Among 10 films with (100) faces, we look for one with an ionisation energy of 5.652 eV, within 0.100 eV. The ionisation energy is calculated for one candidate at a time with LDA in CP2K. The atomic positions and cell shapes come from an earlier relaxation with PBEsol, a different method from the one used for the values themselves.

Earlier calculations already provide the band gap of each candidate, as listed below.

```
candidate        crystal structure                               film  band gap (eV)
ZrO2(100)                 P4_2/nmc                              5.4 Å           2.50
GeO2(100)                     Pbcn                              4.3 Å           1.92
Al4GaP5(100)                  Imm2                              7.7 Å           1.32
Si9C(100)                     Imm2                              3.7 Å           0.76
Al4InAs2P3(100)               Imm2                              8.0 Å           1.10
Si3SnCl(100)                     –  13 Å, H-capped, Cl at the surface           0.78
MgGeO3(100)                   C2/m                             10.7 Å           1.73
SiGeO4(100)                   Cmmm                             12.1 Å           2.64
La5As4P(100)                  Immm                              4.3 Å           0.80
SiGeN2O(100)                  P2_1                              9.6 Å           2.90
```

Previous results for films with (100) faces point to a pattern. Those with a larger band gap tend to have a higher ionisation energy, and this pattern steers the search.

We start with SiGeO4(100). Its ionisation energy is 8.438 eV. To bring the value down toward the target, we take Al4InAs2P3(100), with a smaller band gap of 1.10 eV. Its result is 5.492 eV. Joining the last two results with a straight line points to a band gap near 1.18 eV. The closest remaining candidate is Al4GaP5(100), at 1.32 eV, which yields 5.824 eV. So the search ends without finding the crystal it was looking for. Taken together, the earlier results and the search rule narrow the band gap down to between 1.10 eV and 1.32 eV, a window that none of the remaining candidates enters. The nearest approach to the target of 5.652 eV was made by Al4InAs2P3(100), with 5.492 eV.